Finding the strain along [001] under uniaxial stress that gives La3Al2FeO9 (P4/mmm) a chosen mean nearest-neighbour distance

At which strain along [001] under uniaxial stress does the mean nearest-neighbour distance of La3Al2FeO9 (P4/mmm) reach 2.0729 Å, within 0.0010 Å? This section answers the question with CHGNet 0.3.0 calculations in the chgnet package. The set of allowed settings is limited to -3, -1.5, 0, +1.5 and +3 %.

At 0 %, the first run gives a value of 2.0652 Å. To correct a value that is too low, we use the fact that stretching a crystal usually moves its atoms apart. This leads to +1.5 %, and the run gives 2.0726 Å. With this result close enough to 2.0729 Å, the search ends after two runs.